Calculations with PBE in the unnamed code are used to determine the pressure at which MgTe (wurtzite) attains a maximum zone-centre phonon frequency without LO shift of 299.08 cm⁻¹, to within 2.00 cm⁻¹. The search is confined to the settings 0, 1.5, 3 and 6 GPa, since these are the only ones at which a run can be made.

The first run, at 0 GPa, gives 253.95 cm⁻¹. The search began at an end of the available settings, where the result proved too low. With every remaining option on the opposite side, the natural next step was 1.5 GPa, and it produced 266.90 cm⁻¹.

A straight line through the last two runs reaches the target at about 5.2 GPa. The nearest available setting is 6 GPa, which gives 298.73 cm⁻¹. The result falls within the tolerance of the target, and the search is complete after three runs.

All of these calculations are gathered in the table that follows, in the order in which they were performed.

| pressure (GPa) | max. phonon at Γ, no LO shift (cm⁻¹) |
|---|---|
| 0 | 253.95 |
| 1.5 | 266.90 |
| 6 | 298.73 |